# The surface energy of films that contain magnesium and the search for a prescribed value

A surface energy of 1.01 J/m², within 0.07 J/m², is to be found among 16 films that contain magnesium. Calculations with SevenNet-l3i5 in SevenNet 0.13.0 are carried out for one candidate at a time.

Earlier calculations provide the mean nearest-neighbour distance for every candidate. These values are collected in the following table.

```
candidate         crystal structure    film  mean nearest-neighbour distance (Å)
Mg2PCl(11-20)                  P3m1   7.9 Å                                 2.46
MgTaNbO6(101)               P-42_1m   8.4 Å                                 1.92
Mg3Zn2O5(100)                  C2/m  17.5 Å                                 2.06
MgZnCd2S2O2(110)               Amm2   3.5 Å                                 2.04
MgZn3O4(11-20)                 P3m1   8.1 Å                                 1.95
MgSnN2(11-20)                   R3m   6.8 Å                                 2.03
MgSnBi2(11-20)                  R3m   7.3 Å                                 2.90
MgNb2O6(100)                P-42_1m   7.1 Å                                 1.91
MgO(110)                  rock salt  10.5 Å                                 2.07
MgSiN2(100)                  Pna2_1  10.6 Å                                 1.79
MgSnO3(0001)                    R-3  18.8 Å                                 2.04
MgZn2CdO4(010)                 Amm2  11.8 Å                                 1.98
Mg2SeS(110)                  P4/mmm   8.0 Å                                 2.61
MgSc2Al(110)                Heusler   4.9 Å                                 2.96
Ca2MgPdPt(100)                 Imm2   4.3 Å                                 2.69
Mg2Cd3Te4Se(010)                 Cm   6.9 Å                                 2.73
```

Earlier results for films that contain magnesium show that those with a larger mean nearest-neighbour distance mostly have a lower surface energy. This is used to guide the choice of candidates. The search begins with Mg2Cd3Te4Se(010), and its surface energy is found to be 0.26 J/m². The value is too low. The next candidate is therefore Mg2PCl(11-20), whose mean nearest-neighbour distance is smaller, at 2.46 Å, and for which 0.52 J/m² is obtained. A straight line through the last two points meets the target at a mean nearest-neighbour distance of about 1.95 Å. The candidate nearest to this among those left is MgZn3O4(11-20) (1.95 Å), which gives 1.00 J/m². The target of 1.01 J/m² is met within the tolerance, and the search among the crystals ends here.